**CdS (zinc blende): setting the band gap by adjusting the shear strain between [110] and [001]**

The question was at which shear strain between [110] and [001] the band gap of CdS (zinc blende) reaches 1.834 eV, to within 0.005 eV. I've tried to answer it with HSE06 calculations in Quantum ESPRESSO 7.5. These calculations start from structures relaxed earlier with r2SCAN. We can run at 0, +1.5, +3 and +4.5 %, but not at anything in between or beyond those.

At 0 %, the starting point, the result was 1.898 eV. The first run used a setting at one end of the range, and its result was too high. That leaves only the settings on one side, so I tried +1.5 % next, which gave 1.869 eV. Fitting a straight line to the last two runs points to about +3.3 %. The run at +3 %, as close to that as the settings allow, gave 1.837 eV. That falls within the tolerance, so no further runs were needed.